The search covers 15 crystals that contain palladium, and ends when a candidate with a mean nearest-neighbour distance of 2.865 Å, within 0.030 Å, is found. Each r2SCAN calculation is done in VASP. For each candidate, the mean atomic mass is known in advance:

| candidate | mean atomic mass (u) |
|---|---|
| Cd3PdN (Pm-3m) | 91.53 |
| Pd3PtSi4 (Cmc2_1) | 78.34 |
| Au3PdSn4 (P2/m) | 146.52 |
| Sr2PdWO6 (Fm-3m) | 56.15 |
| Ni3Pd3Si2Ge (P-6) | 69.35 |
| LiMgPdSn (P4/nmm) | 64.09 |
| PdBi (Cmc2_1) | 157.70 |
| TiPd (R-3m) | 77.14 |
| InAuPd2 (P4_2/mmc) | 131.16 |
| PdPtAs4 (P2_1/c) | 100.20 |
| Cs2PdBr6 (Fm-3m) | 94.63 |
| TlAuPd2 (Heusler) | 153.55 |
| Ni5PdGe3 (Amm2) | 68.64 |
| Ni3PdB2 (Pm) | 50.69 |
| NiPd5Ge3 (Amm2) | 89.85 |

The choice is guided by earlier results for crystals that contain palladium: in these, the mean nearest-neighbour distance is mostly larger where the mean atomic mass is higher.

The search starts with Ni3PdB2, which gives 2.042 Å. The value is below the target. The next candidate has a higher mean atomic mass: PdBi, at 157.70 u, which gives 2.875 Å. With this result the crystal sought has been found, and the search ends.